We want the strain along [1-100] under uniaxial stress at which GeBi2Te4 (R-3m) has a minimum direct gap of 0.85 eV, within 0.01 eV. To find it, runs are made with r2SCAN+rVV10 in the unnamed plane-wave code. A run may be requested at -3.6, -2.4, -1.2 and 0 %, but not at any other setting.

A first calculation at 0 % yields 0.88 eV. With the first setting already at the limit of the range and its result too high, every remaining candidate lies on one side. Next in line is −2.4 %, with a result of 0.82 eV.

From the last two runs, a linear estimate places the target near −1.2 %. The run at −1.2 %, the nearest available, yields 0.86 eV. That is close enough to the target to count, and the search ends here.